Minimum direct gap of Na3LiS4 (P-3m1) versus biaxial strain in the (0001) plane: search for a target value

Runs with LDA in Quantum ESPRESSO determine at which biaxial strain in the (0001) plane the minimum direct gap of Na3LiS4 (P-3m1) comes to 1.127 eV, within 0.010 eV. Only the settings -2.4, -1.2, 0, +1.2 and +2.4 % are accessible to the calculations.

A first run at 0 % gives 1.201 eV. Since the value is too high and one point gives no direction, -1.2 % is tried next, giving 1.130 eV. The result meets the target of 1.127 eV within tolerance, so the search stops here, after two runs.